Runs with rigid-ion Morse in LAMMPS are to find the biaxial strain in the (0001) plane at which the density of Ba2SrZr2SnO9 (P3m1) is 6.370 g/cm³, within 0.010 g/cm³. Runs are possible only at -2, -1, 0, +1 and +2 %.

Beginning at 0 %: 6.219 g/cm³. Value too low. Because stretching a crystal usually lowers its density, the search moves to -1 %. Result: 6.293 g/cm³. By a linear estimate the target lies at about -2.0 %. Next run at -2 %, the nearest setting: 6.368 g/cm³. That meets the target of 6.370 g/cm³ within tolerance after three runs. Search complete.